**Crystals of space group R-3m screened for a given band gap**

Sought is a crystal among 10 crystals of space group R-3m whose band gap is 0.518 eV (within 0.090 eV). Candidates are calculated one after the other with rSCAN, using VASP. All structures had been relaxed beforehand, with PBEsol.

The table below gives the known mean atomic mass of every candidate.

```
candidate   mean atomic mass (u)
Al3Cu                       36.1
GdGa                       113.5
YZnPO                       50.3
TaCrC2                      64.2
MgZnO2                      30.4
Hf2Ta2NbC5                  87.2
AlCuO2                      30.6
Fe5Co4Ni                    57.4
CsTe2O6                     53.8
Sc4AlN5                     27.7
```

The candidates were chosen with the help of a trend seen in earlier results for crystals of space group R-3m: where the mean atomic mass is higher, the band gap is mostly smaller. First, TaCrC2 is tried, giving 0.000 eV. With the result below the target, CsTe2O6 is calculated next, as its mean atomic mass of 53.8 u is lower. This yields 0.563 eV. This crystal matches the target of 0.518 eV within the tolerance and is taken as the result of the search.